At what biaxial strain in the (0001) plane does the volume per atom of AuPd (R-3m) reach 16.05 Å³, within 0.02 Å³? Calculations with EAM in LAMMPS 22 Jul 2025 answer the question. The calculations could be run only at 0, +0.8, +1.6 and +2.4 %.

The first run, at +2.4 %, gives 16.18 Å³. The value stands too high at this point. Because stretching a crystal usually gives it more volume, the right move is clear. The search goes to +0.8 %. There it finds 15.95 Å³. A straight line through the last two runs reaches the target at about +1.50 %. The nearest available setting is +1.6 %, which gives 16.06 Å³. The value falls within the tolerance. With three runs, the search is complete.